Target lattice parameter a of LaCu2 (P6/mmm) and the pressure that yields it

The aim is to find the pressure that brings the lattice parameter a of LaCu2 (P6/mmm) to 4.2626 Å, within 0.0030 Å. We answer this with PBEsol in VASP. The available settings are limited to 0, 1.5, 3, 4.5 and 6 GPa.

At 0 GPa, the first calculation yields 4.2792 Å. We know that pressure usually shortens the lattice parameters. As the present value is too high, the search continues with 1.5 GPa and obtains 4.2630 Å. This value is within the tolerance, which ends the search.